Target: a volume per atom of 13.01 Å³ ± 0.02 Å³ for Cu2Pt (C2/m). The setting varied is biaxial strain in the (001) plane, and each run is an MEAM calculation in LAMMPS. The available settings are limited to 0, +1, +2 and +3 %.

The search begins at +2 %, which yields 13.24 Å³. The current value is too high, and stretching a crystal usually gives it more volume. The search therefore continued with 0 %, which produced 13.02 Å³. This meets the target within the tolerance, and the search finished after two runs.